## In2CoAu (Cmmm): finding the biaxial strain in the (100) plane that gives a wanted mean nearest-neighbour distance

This entry tracks a search for the biaxial strain in the (100) plane that brings the mean nearest-neighbour distance of In2CoAu (Cmmm) to 2.7544 Å, within 0.0008 Å, using PBE calculations in the unnamed code. Calculations are available only at the following settings: 0, +1, +2 and +3 %.

The search begins at 0 %, which gives 2.7658 Å.

The first run sat at one end of the available settings and its value came out too high. That leaves only the settings on one side, so the next run uses +2 %, which gives 2.7547 Å. That is close enough to the target of 2.7544 Å, and the search ends.